### Screening of crystals that contain aluminium by minimum direct gap

The task is to identify which of 13 crystals that contain aluminium reaches a minimum direct gap of 1.65 eV within 0.10 eV. Calculations with PBEsol+SOC in VASP treat one candidate at a time. All calculations start from structures relaxed beforehand with PBEsol.

The following table gives the known mean atomic mass of every candidate.

```json
[
  {"candidate": "YAlInN3 (P3m1)", "mean atomic mass (u)": 45},
  {"candidate": "LaLuAl2O6 (P-3m1)", "mean atomic mass (u)": 46},
  {"candidate": "AlP (wurtzite)", "mean atomic mass (u)": 29},
  {"candidate": "BaAlGeH (P3m1)", "mean atomic mass (u)": 59},
  {"candidate": "AlN (wurtzite)", "mean atomic mass (u)": 20},
  {"candidate": "ScAlN2 (R-3m)", "mean atomic mass (u)": 25},
  {"candidate": "AlAs (wurtzite)", "mean atomic mass (u)": 51},
  {"candidate": "AlInP2 (P-4m2)", "mean atomic mass (u)": 51},
  {"candidate": "InAlSb2 (P-4m2)", "mean atomic mass (u)": 96},
  {"candidate": "AlInAs2 (P-4m2)", "mean atomic mass (u)": 73},
  {"candidate": "AlSb (wurtzite)", "mean atomic mass (u)": 74},
  {"candidate": "Al3AsP2 (P3m1)", "mean atomic mass (u)": 36},
  {"candidate": "YAlN2 (P3m1)", "mean atomic mass (u)": 36}
]
```

Within crystals that contain aluminium, earlier results link a higher mean atomic mass to a smaller value of minimum direct gap in most cases. The candidates are chosen accordingly.

For LaLuAl2O6, the first candidate, the calculation gives 3.55 eV. Because the result is too high, AlSb is calculated next. Its mean atomic mass of 74 u is higher, and it yields 0.76 eV. A linear estimate from the last two results puts the target near a mean atomic mass of 65 u. The nearest remaining candidate is BaAlGeH (59 u), which yields 1.14 eV. The result lies below the target. The search therefore moves to AlAs, whose mean atomic mass is lower at 51 u, and obtains 1.61 eV. This is the crystal that was looked for, and the search ends.